We want the biaxial strain in the (0001) plane at which MgGeN2 (R3m) has an in-plane stress of -5.104 GPa, within 0.500 GPa. To find it, runs are made with WC in SIESTA. Runs are possible at -1.6, -0.8, +0.8 and +1.6 % and at no other settings.

Starting at -0.8 %, we obtain -2.568 GPa. The value so far is too high. Since more stretching needs more tensile stress, the next setting to try is -1.6 %, which gives -5.290 GPa. The value lies inside the tolerance, so the search finishes with two runs. An interpolation between the runs puts the point of exactly -5.104 GPa at roughly -1.545 %.